Which of 11 crystals of four elements has a minimum direct gap of 1.86 eV, within 0.10 eV? To find out, we run r2SCAN calculations in the unnamed code, one candidate per run. The table below lists the formation energy of each candidate, known from earlier calculations.

| candidate | structure | formation energy (eV/atom) |
|---|---|---|
| YAl2Ga3N6 | P3m1 | -1.0202 |
| ZrHfTi2O8 | C2/m | -3.3640 |
| KScZr2O6 | Pmm2 | -3.2994 |
| KTaBi2O6 | P4mm | -1.9497 |
| Zn2CdHg2Te5 | Imm2 | -0.4017 |
| LaYGa2O6 | P4/mmm | -2.8366 |
| AlBPN | P3m1 | -0.8736 |
| Ba2Sc3GaO8 | P3 | -3.1488 |
| CaBiAsO6 | P312 | -1.6748 |
| Ba2NaTa3O10 | P4/mmm | -3.0888 |
| LaScAl2O6 | R32 | -3.4910 |

Here is what guides the choice: among crystals of four elements, a higher formation energy mostly goes with a smaller minimum direct gap, going by earlier results.

The search opens with LaYGa2O6, with a minimum direct gap of 4.05 eV. The value is too high. A crystal with a higher formation energy is taken next, Zn2CdHg2Te5 (-0.4017 eV/atom), and gives 0.49 eV. Taking a straight line through the last two results, the target lands at a formation energy near -1.3387 eV/atom, so we try YAl2Ga3N6, at -1.0202 eV/atom, and get 2.59 eV. Drawing a straight line through these two points, the target falls near a formation energy of -0.8052 eV/atom. Closest among the remaining crystals is AlBPN (-0.8736 eV/atom), which gives 1.66 eV. So this is where the search ends up after four runs. From the results so far and the rule we used to steer it, the crystal we want should have a formation energy between -1.0202 eV/atom and -0.8736 eV/atom, with 1.86 eV as the goal. None of the candidates we haven't tried yet falls inside that range. The closest result was for AlBPN, at 1.66 eV.